The task is to find, among 11 crystals that contain zinc, a crystal with a maximum zone-centre phonon frequency without LO shift of 531.87 cm⁻¹, to within 10.00 cm⁻¹. Each candidate is calculated separately with PBEsol in VASP. Earlier calculations give the volume per atom of each candidate. The table below lists these values.

\begin{tabular}{lrr}
\hline
candidate & structure & volume per atom (Å³) \\
\hline
MgZn3S4 & P-43m & 20.02 \\
Zn2PI & R3m & 25.11 \\
Zn3SnO4 & P3m1 & 13.23 \\
ZnHgTeS & R3m & 26.52 \\
ZnSiN2 & R-3m & 8.56 \\
Zn2AsBr & P3m1 & 24.89 \\
BaZnAsF & P4/nmm & 20.68 \\
LaZnAgAs2 & P3m1 & 22.00 \\
ZnCoF4 & Cmmm & 11.53 \\
ZnIrRuSn & P4mm & 14.87 \\
MgZnSe2 & P-6m2 & 23.20 \\
\hline
\end{tabular}

Among crystals that contain zinc, a larger volume per atom has mostly gone with a lower maximum zone-centre phonon frequency without LO shift in earlier results. This helps us decide which candidate to try.

First in line is MgZn3S4. The calculated maximum zone-centre phonon frequency without LO shift is 363.78 cm⁻¹. The value is below the target. We therefore choose Zn3SnO4, which has a smaller volume per atom of 13.23 Å³, and obtain 536.90 cm⁻¹. This is within the tolerance of the target, so this crystal is the one we were looking for.